**Number of layers as a route to a target effective electron mass in CdCl2 (P-4m2)**

At which number of layers does the effective electron mass of CdCl2 (P-4m2) reach 0.42 mₑ, within 0.01 mₑ? Calculations with r2SCAN+D3(BJ) in the unnamed code answer this. Runs can only be done at 1, 2, 3 and 5 layers.

The first setting is 1 layer, and it gives 0.56 mₑ. An end setting was tried first, and the value it gave lies above the target. The remaining candidates are therefore all on one side. 3 layers is next and yields 0.43 mₑ. This is within the tolerance, and the search ends after two runs.